The search looks among 8 films with (0001) faces that contain oxygen for one with an electron affinity of 1.6 eV, within 0.1 eV. Each candidate is calculated in turn with HSEsol in VASP. All structures were first relaxed with PBEsol. The values were then calculated on these structures. Earlier calculations give the band gap of each candidate. The table below lists them.

| candidate | crystal structure | film | band gap (eV) |
|---|---|---|---|
| SnO2(0001) | P3_221 | 10.4 Å | 3.319 |
| Mg2Pt3O8(0001) | R-3m | 14.5 Å | 2.989 |
| MgGeO3(0001) | R-3 | 9.2 Å | 5.513 |
| Gd2SeO2(0001) | – | 12 Å, Se at the surface | 1.702 |
| Lu2O3(0001) | P-3m1 | 11.4 Å | 5.284 |
| Gd2O3(0001) | – | 12 Å, O at the surface | 5.168 |
| SiO2(0001) | P3_221 | 9.1 Å | 5.308 |
| Al2O3(0001) | R-3c | 4.3 Å | 4.924 |

For films with (0001) faces that contain oxygen, earlier results link a larger band gap with a smaller electron affinity in most cases. The choice of the next candidate followed this rule.

1. Mg2Pt3O8(0001) is calculated first. Its electron affinity comes out as 5.2 eV.
2. The value is too high. The search moves to a larger band gap. MgGeO3(0001), with 5.513 eV, gives 1.6 eV.

This crystal is therefore the one sought.